For Co3NiCu4 (C2), the in-plane stress depends on the biaxial strain in the (100) plane. The aim is to find the setting that gives -1.73 GPa within a tolerance of 0.30 GPa, and MACE-MPA-0 calculations in MACE are used for this. Calculations can be carried out at the following settings only: -1, -0.5, +0.5 and +1 %.

A starting value of 1.68 GPa is obtained at +0.5 %. It is known that more stretching needs more tensile stress. With the current value too high, the setting is therefore moved to -0.5 %, and -1.80 GPa is obtained. Since this lies within the tolerance, no further run is needed.